Screening of crystals of 5 elements for a target mean nearest-neighbour distance

A mean nearest-neighbour distance of 2.452 Å, to within 0.020 Å, is sought among 11 crystals of 5 elements. One candidate at a time is calculated with PBE+D3(BJ) in the unnamed code. Known values of the mean atomic mass are given for all candidates in the following table.

```
candidate,structure,mean atomic mass (u)
ZrHfSn4Se4S8,Cm,73
Sb2As2Te3SeS2,P-1,92
Sr2CaCu2Sb2O8,I4/mmm,48
Li2TaNbP2Cl2,P-6m2,53
TaNbWSe2S4,Cm,83
BiSb3TeSe4S,Cm,105
Ga3In5Te2Se2S4,P3m1,83
Sb4As4Te6Se5S,P-1,99
Hf3Sn3Te5SeS6,P31m,100
Al2B2AsPN2,Pmm2,26
Al2GaTl3TeSe5,Cm,105
```

Among crystals of 5 elements, those with a higher mean atomic mass have mostly been found to have a larger mean nearest-neighbour distance as well. The choice is guided accordingly. The search is begun with Sr2CaCu2Sb2O8, for which 2.117 Å is obtained. Too low a value calls for a higher mean atomic mass, and TaNbWSe2S4, with 83 u, is calculated next, yielding 2.463 Å. This crystal is accordingly taken as the one that was looked for, and no further crystals are examined.